**Search among films with (001) faces that contain oxygen for a target electron affinity**

The aim is to identify which of 8 films with (001) faces that contain oxygen has an electron affinity of 2.761 eV within 0.080 eV. Candidates are calculated one after another with PBE+D3 in CP2K 2026.2. Relaxed structures from PBE served as input for the calculations reported here.

Values of band gap from earlier calculations are given for each candidate in the following table.

```
candidate,crystal structure,film,band gap (eV)
SrSnO3(001),Pnma,8.7 Å,1.012
Si5Te2O8(001),–,"9 Å, Te at the surface",1.515
Si5S2O8(001),–,"9 Å, S at the surface",2.826
SiGeO4(001),P2_1/c,4.7 Å,4.011
SiO2(001),–,"9 Å, O at the surface",3.508
Si5Se2O8(001),–,"9 Å, Se at the surface",2.374
KClO4(001),Pnma,11.2 Å,5.401
AlPO4(001),P2_1,4.5 Å,5.522
```

For films with (001) faces that contain oxygen, it is known from earlier results that a larger band gap is mostly accompanied by a smaller electron affinity. This trend is used to select the next candidate.

For SiGeO4(001), the first candidate, the calculated electron affinity is 4.223 eV. This result is above the target, so a crystal with a larger band gap is taken next: AlPO4(001), whose band gap is 5.522 eV. It gives 2.717 eV. The search ends here, since this crystal reaches the target of 2.761 eV within the tolerance after two runs.